8 crystals of four elements are candidates. Goal: elastic constant C12 51.04 GPa within 8.00 GPa. The elastic constant C12 of each is computed in turn with MACE-MPA-0 in MACE 0.3.16.

Mean nearest-neighbour distance from earlier calculations, by candidate:

| candidate | structure | mean nearest-neighbour distance (Å) |
|---|---|---|
| InNi2CuSb | P3m1 | 2.5330 |
| TaNbMoC3 | I4mm | 2.1764 |
| Al2GaBN4 | P3m1 | 1.7772 |
| LaCoPS | P4/nmm | 2.5570 |
| LiMg2In2Pd3 | P-4m2 | 2.7970 |
| ZrHfPb2O6 | P4/mmm | 2.2546 |
| Mg4Te2SeS | R3m | 2.6232 |
| ZnHgPbS3 | P3m1 | 2.5128 |

The choice relies on earlier results for crystals of four elements: where the mean nearest-neighbour distance is larger, the elastic constant C12 is mostly lower.

1. Candidate 1, ZnHgPbS3: elastic constant C12 33.93 GPa.
2. That is too low. Next comes a crystal with a smaller mean nearest-neighbour distance: TaNbMoC3, at 2.1764 Å. It gives 303.62 GPa.
3. Above target. ZrHfPb2O6, whose mean nearest-neighbour distance is larger at 2.2546 Å, gives 134.92 GPa.

The search ended without a match. The results so far and the search rule place the wanted mean nearest-neighbour distance between 2.2546 Å and 2.5128 Å. No untried candidate falls in that range. The closest result was for ZnHgPbS3, at 33.93 GPa.